**Exercise: choosing from crystals that contain zinc by band gap**

Using PBE in FLEUR, we calculated the band gap of one candidate at a time, looking among 15 crystals that contain zinc for a value of 0.94 eV within 0.10 eV. The calculations started from structures that had been relaxed with PBEsol.

The mean atomic mass of each candidate was already known and was listed in the table below.

\begin{tabular}{lrr}
\hline
candidate & structure & mean atomic mass (u) \\
\hline
Mg2ZnCdSe4 & R-3m & 68 \\
ZnBeSe2 & P3m1 & 58 \\
TiZnO3 & R3c & 32 \\
ZnIn4CdO8 & F-43m & 55 \\
ZnBeS2 & R3m & 35 \\
ZnF2 & Pbcn & 34 \\
Mg3Zn2CdO6 & P1 & 34 \\
ZnCd3Se2S2 & Cmm2 & 78 \\
ZnNiSb & half-Heusler & 82 \\
ZnHgS2 & P-4m2 & 83 \\
Zn2CdO3 & Imm2 & 49 \\
ZnTl2GeSe4 & I-42m & 108 \\
LiZnAs & half-Heusler & 49 \\
Zn2Sn2C3 & R3m & 58 \\
ScZnGaC2 & P-4m2 & 41 \\
\hline
\end{tabular}

Among crystals that contain zinc, earlier results showed that the band gap was mostly smaller where the mean atomic mass was higher. The search followed this trend. For the first candidate, ZnIn4CdO8, the calculation gave 1.18 eV. Since the last result was too high, a candidate with a higher mean atomic mass was taken. For ZnBeSe2 (58 u), 2.31 eV was obtained. Contrary to the rule of thumb, the value for ZnBeSe2 lay further from the target, which showed that mean atomic mass alone did not decide the outcome. We continued. Being too high, the result led to the choice of ZnHgS2, a crystal with a higher mean atomic mass of 83 u, which yielded 0.59 eV. From the last two results, a linear estimate gave a mean atomic mass of about 78 u. Of those not yet calculated, ZnCd3Se2S2 was nearest at 78 u. It gave 0.95 eV. With the value inside the tolerance around the target of 0.94 eV, this crystal was the answer, found after four runs.